For GaAlP2 (P-4m2), the strain along [100] under uniaxial stress was sought at which the uniaxial stress equalled −1.341 GPa to within 0.200 GPa. The runs used PBE in the unnamed code. The set of settings at which runs could be made was restricted to -1.5, -0.75, +0.75 and +1.5 %.

A first calculation was made at +1.5 %. The result was 1.905 GPa. The run left the value too high. As more stretching needs more tensile stress, the setting was moved to −0.75 %, and the result was −0.923 GPa. Since the last step had not gone far enough, the next run went on to −1.5 %. It gave −1.928 GPa. The target of −1.341 GPa fell between the results of −1.5 % and −0.75 %, two neighbouring settings, and neither result was within the tolerance. The search therefore ended without a match. Of the two, −0.75 % came closest, with −0.923 GPa. Interpolating linearly between the two results gave an estimate of about −1.06 % for the target.

The complete set of runs, in the order they were submitted, is given in the table that follows.

<table>
<tr><th>strain (%)</th><th>uniaxial stress (GPa)</th></tr>
<tr><td>1.5</td><td>1.905</td></tr>
<tr><td>−0.75</td><td>−0.923</td></tr>
<tr><td>−1.5</td><td>−1.928</td></tr>
</table>